Finding the pressure at which Lu2ScAlO6 (I4/m) reaches a target band gap

Here is how I found the pressure at which Lu2ScAlO6 (I4/m) has a band gap of 4.076 eV, to within 0.009 eV. All runs were done with r2SCAN in VASP 6.6.1. The settings open to us are 0, 4, 8 and 16 GPa, and no other values can be run.

To begin with I tried 8 GPa, which gave 4.104 eV. This was above the target, but with only one run I could not tell which direction to take, so I tried 16 GPa next and got 4.060 eV. The search ended without a match. The target of 4.076 eV lies between the results for the neighbouring settings 8 GPa and 16 GPa, but neither comes within the tolerance. 16 GPa is the closer one, giving 4.060 eV. Interpolating linearly between the two, the target would be reached at about 13.1 GPa.